# Matching a wanted band gap within crystals that contain gallium

Which of these 12 crystals that contain gallium has a band gap of 1.51 eV, within 0.10 eV? We calculate the band gap one candidate at a time with PBE in VASP. The crystal structures were relaxed beforehand with LDA, a different method from the one used here. Listed below is the known mean atomic mass for each of the candidates.

```
candidate             mean atomic mass (u)
Ga2CoRu (P4/mmm)                        75
AlGaSbAs (P3m1)                         73
Ga2BP3 (Cc)                             41
Ba2GaFeO4F2 (I4/mmm)                    50
Al4GaInN6 (P3m1)                        31
GaAlSb2 (R3m)                           85
GaInSb2 (Pmn2_1)                       107
Ti2GaP3 (P-6m2)                         43
BeGaAgS3 (P-1)                          47
GaAgSeO (R3m)                           68
Sc3GaO6 (R3)                            30
Ba2ScGaO4F2 (I4/mmm)                    49
```

For crystals that contain gallium, earlier results point to a pattern: when the mean atomic mass is higher, the band gap is mostly smaller. We choose candidates with that in mind.

The first calculation, for Ti2GaP3, gives a band gap of 0.00 eV. That is too low, so the next pick has a lower mean atomic mass: Sc3GaO6, at 30 u. It gives 4.47 eV. From the last two results, a straight line gives a mean atomic mass of about 39 u. Closest among the rest is Ga2BP3 at 41 u, which gives 1.06 eV. Too low, which points to a lower mean atomic mass. Al4GaInN6, at 31 u, gives 1.56 eV. The search stops with this crystal, since it is the one we were looking for.